Searching crystals that contain tantalum for a target formation energy

Question: which of 8 crystals that contain tantalum reaches a formation energy of −0.166 eV/atom, within 0.040 eV/atom? Candidates are taken one by one and calculated with MS2 in VASP.

From previous calculations, the mean nearest-neighbour distances of the candidates are:

| candidate | structure | mean nearest-neighbour distance (Å) |
|---|---|---|
| TaNb | Cmmm | 2.8498 |
| Ta6SnSb | Pm-3 | 2.6909 |
| TaAl3Ni2 | P4/mmm | 2.5298 |
| TiTa3C4 | Cmmm | 2.2025 |
| Ta3Pd | Pm-3n | 2.6428 |
| K4TaNb3S12 | R3m | 2.5092 |
| Ta2W2Si3Ge | Pmm2 | 2.5626 |
| Na2TaNbO6 | R-3 | 2.0610 |

The choice is guided by a trend seen earlier for crystals that contain tantalum. Those with a larger mean nearest-neighbour distance mostly show a higher formation energy.

For TaAl3Ni2, the first candidate, the result is −0.521 eV/atom.

That is below the target, so the next candidate has a larger mean nearest-neighbour distance: Ta3Pd, at 2.6428 Å. It gives −0.168 eV/atom.

So this crystal meets the target −0.166 eV/atom, and no further candidates need to be checked.